## ZnO (wurtzite): matching a target phonon-limited electron mobility at 300 K by adjusting the strain along [0001] under uniaxial stress

For ZnO (wurtzite), we look for the strain along [0001] under uniaxial stress at which the phonon-limited electron mobility at 300 K comes to 306.48 cm²/(V s) within 1.00 cm²/(V s). All runs use PBEsol and are done in Quantum ESPRESSO. Mobilities combine HSE06 bands (VASP) with GGA electron–phonon couplings (Quantum ESPRESSO). Runs can be done at 0, +0.75, +1.5 and +2.25 %, but not at any setting in between or beyond.

At 0 %, the first result is 300.95 cm²/(V s). The first run used the setting at one end of the range, and its value came out too low. That leaves only settings on one side, so the next run uses +1.5 %. It gives 312.84 cm²/(V s). A straight line through the last two runs reaches the target at about +0.70 %. The nearest available setting is +0.75 %, which gives 306.70 cm²/(V s). That falls close enough to 306.48 cm²/(V s), and the search is done.

Here is the full list of runs, kept in the order in which we made them.

| strain (%) | electron mobility at 300 K (cm²/(V s)) |
|---|---|
| 0 | 300.95 |
| 1.5 | 312.84 |
| 0.75 | 306.70 |